This search goes through 11 crystals of three elements, calculating the maximum zone-centre phonon frequency without LO shift of each in turn with PET-OMat-S in UPET, until one reaches 284.5 cm⁻¹ within 10.0 cm⁻¹.

Known values of the bulk modulus, from earlier calculations, for each candidate:

| candidate | structure | bulk modulus (GPa) |
|---|---|---|
| Ca4GeBr4 | P-43m | 25.8 |
| AlCoAg2 | R-3m | 112.2 |
| MgHgO2 | P3m1 | 89.8 |
| NaHgBr2 | R-3m | 20.0 |
| InNiCu | P3m1 | 94.7 |
| TiGa2Ag | I-4m2 | 92.0 |
| VGaC2 | P3m1 | 155.6 |
| FeNiIr2 | P-6m2 | 284.0 |
| InNi4Ge3 | Im-3m | 123.0 |
| CdPbSe2 | P6_3mc | 30.1 |
| NbCo6Mo | P-6m2 | 222.8 |

Earlier results for crystals of three elements show that those with a higher bulk modulus mostly have a higher maximum zone-centre phonon frequency without LO shift. This guides the choice. For InNi4Ge3, the first candidate, the maximum zone-centre phonon frequency without LO shift is 229.4 cm⁻¹. That is too low, so a crystal with a higher bulk modulus is next: NbCo6Mo, whose bulk modulus is 222.8 GPa. It gives 281.7 cm⁻¹. This is the crystal that was looked for. It meets 284.5 cm⁻¹, and the search needed two runs.